We sought the biaxial strain in the (001) plane at which the mean nearest-neighbour distance of MgCdSn2P4 (I-4) reaches 2.5592 Å, within 0.0010 Å, using PET-OMat-S calculations in UPET 0.3.1. Within this study, runs can be made at 0, +1, +2 and +3 % and at no other setting.

At 0 %, the initial calculation yields 2.5525 Å. At this stage the result was too low. It is known that stretching a crystal usually moves its atoms apart, so +2 % was chosen next, giving 2.5658 Å. Linear estimation from the last two results places the target near +1.0 %, so we ran +1 %, which yields 2.5594 Å. No further settings were tried, as this value falls within the tolerance. The search thus required three runs.

For completeness, the table below gives every run described above in chronological order.

```
strain (%),mean nearest-neighbour distance (Å)
0,2.5525
2,2.5658
1,2.5594
```